## Determination of the thickness of a film with (001) faces at which NiSi (Pnma) attains a specified mean nearest-neighbour distance

Calculations with PET-OMAD-S in UPET 0.3.1 are used to establish the thickness of a film with (001) faces that gives NiSi (Pnma) a mean nearest-neighbour distance of 2.253 Å, to within 0.002 Å. Runs are limited to the following settings: 5.5, 8.3, 11 and 13.8 Å.

Starting at 13.8 Å, the calculation yields 2.261 Å.

The first run was made at an extreme of the available settings, and the value obtained was too high. Only the settings on one side therefore remain, and 8.3 Å is taken next. It gives 2.254 Å.

The tolerance is met, and no further runs are needed. In all, two runs were made.